Finding a target band gap among crystals that contain scandium

Among 13 crystals that contain scandium, one with a band gap of 2.0 eV (tolerance 0.1 eV) is wanted. Candidates are calculated singly with r2SCAN in VASP 6.6.1. Structures come from an earlier relaxation with PBEsol. The table below lists the known mean atomic mass for every candidate.

```
candidate             mean atomic mass (u)
Sc3GaInN5 (I4mm)                     38.94
YScIn2N4 (R-3m)                      52.44
YSc2GaN4 (Imm2)                      38.07
ScAlBi2O6 (C2/m)                     58.59
Sc2In2GeSnSe8 (C222)                 81.62
ScPb2AsO6 (P4/mmm)                   63.03
Sc2SO2 (I4/mmm)                      30.79
ScPb2AsS6 (Fm-3m)                    72.66
LiScNbAlO6 (Pm)                      26.78
ScBAsP (R3m)                         40.42
ScAlCu2O4 (C2/m)                     32.88
Sc3InN4 (Cmmm)                       38.21
Sc2AlGaInN5 (Imm2)                   37.15
```

In earlier results for crystals that contain scandium, the band gap is mostly smaller where the mean atomic mass is higher. The search relies on this within these crystals.

First, Sc3GaInN5 is calculated, giving a band gap of 0.8 eV. The result is below the target. We move to a lower mean atomic mass and try Sc2SO2 (30.79 u), which gives 2.2 eV. The last two results, on a straight line, reach the target at a mean atomic mass of about 31.95 u. We take ScAlCu2O4 (32.88 u), the nearest remaining, and get 2.4 eV. ScAlCu2O4 goes against the rule of thumb: its result is further from the target, so other factors besides the mean atomic mass matter. Since the value is too high, we choose Sc3InN4, whose mean atomic mass is higher at 38.21 u. The result is 1.2 eV. A straight line through the two latest results suggests a mean atomic mass of about 34.66 u. The next run is for Sc2AlGaInN5, at 37.15 u, and gives 1.9 eV. This crystal meets the target of 2.0 eV within tolerance, so the search stops.